The aim is to find, among 16 crystals of space group Pm, one with an effective hole mass of 0.6 mₑ (tolerance 0.1 mₑ). Candidates are calculated one by one using rev-vdW-DF2 in VASP. The candidates and their band gaps, as obtained in earlier calculations, are as follows:

```
candidate      band gap (eV)
WSiAs2O8                 2.1
WMo3Te5Se3               0.8
Ge7SnSe5S3               0.8
WSiP2O8                  1.0
CrMo3O12                 1.0
Sn8TeSe5S2               0.5
Ge8TeSe5S2               0.6
Ge4Sn4Te2Se5S            0.6
InSbSe                   0.7
Ge8Te4Se3S               0.3
WMo3Se3S5                0.8
Hg4Se3S                  0.7
Bi4SeS3Cl4               1.7
Mo4Te3Se5                0.7
Ga3SbTe4Se2              0.3
WSiSb2O8                 2.0
```

The choice was guided by earlier results for crystals of space group Pm: where the band gap is larger, the effective hole mass is mostly larger as well. The first candidate is Ga3SbTe4Se2, with an effective hole mass of 0.4 mₑ. Too low. Moving to a larger band gap, the search takes Sn8TeSe5S2, at 0.5 eV, which returns 0.4 mₑ. To bring the value up, a candidate with a larger band gap is needed. Hg4Se3S, whose band gap is 0.7 eV, gives 0.6 mₑ. The search ends with this crystal, whose result is within the tolerance.